The goal is to find which of 14 crystals that contain titanium has a formation energy of −0.8276 eV/atom, within 0.1000 eV/atom. The formation energy is calculated with PBEsol in VASP, one candidate at a time. For each candidate, the mean nearest-neighbour distance is already known from earlier work. The table shows these values.

| candidate | mean nearest-neighbour distance (Å) |
|---|---|
| TiNbV2S8 (Pm) | 2.2808 |
| TiTa2 (P-3m1) | 2.7946 |
| BaSrZrTiO6 (Pmmm) | 2.1605 |
| TiW7 (P-4m2) | 2.5835 |
| HfTi (Pmm2) | 2.7855 |
| Ti3NbSi2Ge2 (Pmmm) | 2.5955 |
| HfTi3N4 (R-3m) | 2.1332 |
| Ti10SiGe5 (Amm2) | 2.5566 |
| ZrTi2C (Cmmm) | 2.1409 |
| TiSnS4 (Pc) | 2.4527 |
| Ti2NbVPdSi3 (Pmm2) | 2.5729 |
| Ti4CN3 (Pm-3m) | 2.1132 |
| LaTiTaNbO8 (P2) | 1.9711 |
| TiNb3N4 (Pm-3m) | 2.1709 |

The choice of candidate follows earlier results. For crystals that contain titanium, the mean nearest-neighbour distance and the formation energy mostly rise together.

The first crystal to be calculated is LaTiTaNbO8. It gives −3.0254 eV/atom. The last result is below the target. So I looked for a larger mean nearest-neighbour distance. Ti10SiGe5 has a mean nearest-neighbour distance of 2.5566 Å and gives −0.7799 eV/atom. The result lies within the tolerance. This crystal is the answer, found after two runs.